The question is which of 14 crystals of four elements has a band gap of 4.44 eV, to within 0.20 eV. To answer it, we calculate the band gap candidate by candidate, using MS2 in GPAW. A different method, PBEsol, was used earlier to relax the crystal structures.

We already have the mean atomic mass for all candidates, as listed here:

| candidate | structure | mean atomic mass (u) |
|---|---|---|
| CaAl2SnO6 | R-3 | 30.87 |
| HfTiSn2O8 | P-1 | 49.31 |
| AlGaB2O6 | R-3 | 21.43 |
| Ag2AuAsS4 | P-42m | 76.98 |
| AlGaCu2S4 | I-4 | 44.00 |
| Cs2CdPbH6 | Fm-3m | 59.15 |
| Hf3ZnGa3Co2 | P-6 | 103.10 |
| RbNaH2O2 | Pm | 23.75 |
| CsRbTeSe4 | Cm | 94.55 |
| V2GeSnH2 | Pmm2 | 49.21 |
| SiGeSn2O8 | P2/m | 38.84 |
| HfTaWC3 | P3m1 | 96.55 |
| K4ZnAsP | R3m | 46.81 |
| Si5GeSnC5 | Pm | 32.65 |

Here is a helpful pattern from earlier results: among crystals of four elements, the band gap mostly falls as the mean atomic mass rises. So we let the mean atomic mass guide our choice.

The first candidate is Cs2CdPbH6, which gives 0.00 eV. We are below the target, which points to a lower mean atomic mass. The next candidate is AlGaB2O6, with a mean atomic mass of 21.43 u, and it gives 5.35 eV. A straight line through the last two results puts the target at a mean atomic mass of about 27.85 u. Of the crystals left, CaAl2SnO6 comes nearest, with 30.87 u, and it gives 4.46 eV. That is the crystal we wanted. The search ends here.